Search among crystals of two elements for a target band gap

Among 8 crystals of two elements, one with a band gap of 2.00 eV, within 0.07 eV, was sought. Each candidate was calculated in turn with PBE+D3(BJ) in PySCF 2.15.1. Before these calculations, all structures were relaxed with r2SCAN.

The table below gives the known mean atomic mass of each candidate.

```
candidate    structure  mean atomic mass (u)
AlP           wurtzite                 28.98
AlAs       zinc blende                 50.95
KSb2              C2/m                 94.21
Na3Sb         P6_3/mmc                 47.68
GaP           wurtzite                 50.35
AlN           wurtzite                 20.49
InN           wurtzite                 64.41
InP           wurtzite                 72.90
```

Candidates were chosen using a trend seen in earlier results for crystals of two elements, where a higher mean atomic mass mostly came with a smaller band gap.

GaP was taken as the first candidate. Its band gap was 1.37 eV. To raise the value, a lower mean atomic mass was needed. Na3Sb, with a mean atomic mass of 47.68 u, came next and gave 0.47 eV. Against expectation from the mean atomic mass, the result for Na3Sb moved away from the target. The search continued with other candidates. To raise the value, a lower mean atomic mass was needed. AlN, with a mean atomic mass of 20.49 u, came next and gave 4.37 eV. The straight line through the two latest results met the target at a mean atomic mass of about 37.01 u, and AlP, at 28.98 u, was the nearest candidate left. It gave 2.00 eV. With this, the crystal matching 2.00 eV had been found, after four runs.